Which of 11 films that contain tellurium has an electron affinity of 4.5 eV, within 0.1 eV? The electron affinity is calculated for one candidate at a time with PBE+D3(BJ) in VASP 6.6.1. Before these calculations, the structures were relaxed with PBEsol.

The following table gives, for each candidate, the band gap as found in earlier calculations.

```
candidate         crystal structure    film  band gap (eV)
Cd5TeSeS3(11-20)                R3m   8.5 Å          1.468
GaCuTeS(11-20)                  R3m   6.0 Å          0.301
ZnHg2Te2Se(100)                Imm2   4.4 Å          1.253
ZnTe(10-10)                wurtzite  14.8 Å          1.624
KNaLi2Te2(110)                 Pmma   4.6 Å          2.088
ZnCd2Te3(11-20)                P3m1   4.5 Å          2.116
InTe(010)                      C2/m   4.5 Å          0.790
Be2Cd3TeS4(100)               I-4m2   3.9 Å          1.314
CdTe(11-20)                wurtzite   9.2 Å          1.726
Cd3Te2Se(100)                 I-4m2   9.0 Å          1.335
ZnCdTe2(110)                  I-42d  11.1 Å          1.556
```

In earlier results for films that contain tellurium, those with a larger band gap have mostly shown a smaller electron affinity. The search makes use of this.

For Be2Cd3TeS4(100), the first candidate, the electron affinity comes out at 3.1 eV.

The result falls short of the target. The next candidate is therefore GaCuTeS(11-20), whose band gap is smaller at 0.301 eV, and it yields 4.6 eV.

With the target of 4.5 eV met within the tolerance, the search ends here, after two runs, with this crystal.